## Crystals of space group C2/m: search for a crystal with the required density

Which of 10 crystals of space group C2/m has a density of 4.722 g/cm³, within 0.200 g/cm³? Candidates were calculated one at a time using PBEsol in the unnamed code. The table below gives the known mean atomic mass for every candidate.

```
candidate	mean atomic mass (u)
YIn4N5	61.82
MnCo2Ni3	58.15
YAl4N5	26.69
CsAg3S2	86.77
CuH4Cl2O2	18.94
YNbO4	40.97
NaGa8Ag	68.86
Ca2Ge3O8	32.77
YGa4N5	43.78
SiC	20.05
```

Previous results for crystals of space group C2/m had shown that a higher mean atomic mass was mostly accompanied by a higher density, and the next pick was based on this.

A first calculation for YIn4N5 returned 7.950 g/cm³. Too high. The next candidate, Ca2Ge3O8, had a lower mean atomic mass (32.77 u) and gave 4.673 g/cm³. This crystal matched the requirement, and the search ended after two runs.